Finding the biaxial strain in the (10-10) plane that gives TaVBe2C2 (P-6m2) a set density

The task is to set the biaxial strain in the (10-10) plane so that the density of TaVBe2C2 (P-6m2) is 8.77 g/cm³, give or take 0.01 g/cm³. We use PBEsol calculations in SIESTA. Only the following settings are possible for the runs: -0.75, 0, +0.75 and +1.5 %.

We start at 0 %. The result is 8.86 g/cm³.

It is known that stretching a crystal usually lowers its density. The current value is too high, so the next setting was +0.75 %. This run gave 8.77 g/cm³.

This is within the tolerance, and the search is finished.